### What biaxial strain in the (001) plane gives IrW (Pmma) the volume per atom we want?

The question here is which biaxial strain in the (001) plane brings the volume per atom of IrW (Pmma) to 14.86 Å³, within 0.02 Å³. We answer it with PBEsol calculations in the unnamed code. Results can be obtained for -0.75, 0, +0.75 and +1.5 % and nothing in between.

The first run, at -0.75 %, gives 14.56 Å³.

With the current value too low, we can use a simple physical fact. Stretching a crystal usually gives it more volume. Following this, the search moves to +0.75 % and obtains 14.86 Å³. With this result inside the tolerance, the search is complete after two runs.